This page records a search among 13 crystals of space group P6/mmm for a basal-plane Drude plasma energy of 3.571 eV (tolerance 0.200 eV). Each candidate was calculated individually with PBE as implemented in VASP. For each candidate, the volume per atom has already been calculated. These values are collected below.

```
candidate,volume per atom (Å³)
ScB2,10.1
BaRu2,26.0
VP2,13.1
BaLi2,37.6
HfGa2,17.5
ZrP2,16.5
TaGa2,16.4
TaC2,9.2
HfB2,9.9
TaB2,9.2
AlP2,15.8
LuB2,11.2
TaAl2,16.3
```

For crystals of space group P6/mmm, earlier results indicate that the basal-plane Drude plasma energy is mostly lower where the volume per atom is larger. The choice of candidates follows this tendency.

The first candidate is VP2, whose basal-plane Drude plasma energy comes out as 8.224 eV.

The value lies above the target. BaLi2, whose volume per atom is larger at 37.6 Å³, is therefore calculated next and gives 3.599 eV.

Since the value is within the tolerance, this crystal is identified as the one sought, and no further candidates need to be examined.